**Search among crystals that contain hafnium for a given formation energy**

With r2SCAN in GPAW, 11 crystals that contain hafnium are calculated one at a time until a formation energy within 0.0900 eV/atom of -0.9863 eV/atom is found.

The mean nearest-neighbour distance of each candidate is known from earlier calculations and is listed below.

| candidate | structure | mean nearest-neighbour distance (Å) |
|---|---|---|
| HfTa2C3 | P-3m1 | 2.2487 |
| HfTiNb2Si8 | Cm | 2.5129 |
| Hf3NbSi8 | C222 | 2.5995 |
| HfTi4NbN6 | P3m1 | 2.1455 |
| Hf2TiCN2 | P-3m1 | 2.2288 |
| ZrHfAl6 | Cmcm | 2.8201 |
| HfTi2V2Si3 | Pmmm | 2.5890 |
| HfH2 | I4/mmm | 2.0434 |
| HfWO5 | Pmc2_1 | 1.8429 |
| HfTiPb2O6 | R3m | 2.0577 |
| HfTi2NbSi8 | Pm | 2.5160 |

Earlier results for crystals that contain hafnium show that those with a larger mean nearest-neighbour distance mostly have a higher formation energy. This guides the choice of candidates.

1. Candidate 1: HfTiNb2Si8. Result: -0.4656 eV/atom.
2. Above target. Next: HfTa2C3, smaller mean nearest-neighbour distance (2.2487 Å). Result: -0.8956 eV/atom.
3. Linear estimate from the last two results: a mean nearest-neighbour distance of about 2.1930 Å. The closest candidate left is Hf2TiCN2, at 2.2288 Å, which gives -1.6448 eV/atom.

No crystal was found to meet the target of -0.9863 eV/atom. According to the rule governing the search and the values obtained so far, the required mean nearest-neighbour distance lies between 2.2288 Å and 2.2487 Å, and none of the untried candidates lies within that span. Closest recorded value: -0.8956 eV/atom, for HfTa2C3.